The question is at which pressure the mean nearest-neighbour distance of ZrC (rock salt) comes to 2.2962 Å, within 0.0030 Å. It was answered by calculations with PET-MAD-S 1.6 using UPET. Only the values 0, 5, 10, 15 and 20 GPa can be sampled in the calculations.

The search was begun at 10 GPa, where 2.3267 Å was obtained.

Because pressure usually brings the atoms closer together, a value that is too high indicates on which side the next setting should lie. Accordingly, 20 GPa was tried, with a result of 2.2956 Å.

As this falls within the tolerance, no further settings were examined.